Finding a chosen maximum atomic spin moment among crystals that contain manganese

Target: a maximum atomic spin moment of 3.830 μB, within 0.030 μB, for one of 11 crystals that contain manganese. Calculations are done one at a time with PBEsol in FLEUR. Structures used here were first relaxed at the r2SCAN level. Each candidate already has a calculated density of states near the Fermi level. These are:

```
candidate            DOS within 0.2 eV of the Fermi level (states/eV per atom)
Mn3Pb (Cu3Au type)                                                         1.4
MnPtGe (P4_2/mmc)                                                          0.5
MnFe2CoPt2 (P4/mmm)                                                        0.6
SrMnAuAs2 (I-4m2)                                                          0.3
MnPtBi (P4_2/mmc)                                                          0.5
MnPtAs (P4_2/mmc)                                                          0.4
MnFe2NiPt2 (P4/mmm)                                                        0.9
MnBi (NiAs type)                                                           0.5
MnGa4Ir3 (Im-3m)                                                           0.6
MnGaNi2 (Heusler)                                                          0.7
MnAu2Sn (Heusler)                                                          0.3
```

Choice of candidate uses a trend from earlier results: among crystals that contain manganese, those with a higher density of states near the Fermi level mostly have a smaller maximum atomic spin moment. Starting with MnPtBi, the maximum atomic spin moment comes out at 4.081 μB. Since the value is too high, a crystal with a higher density of states near the Fermi level is chosen next. This is MnFe2CoPt2, with 0.6 states/eV per atom, and it gives 3.826 μB. This crystal fits the target, and the search ends after two runs.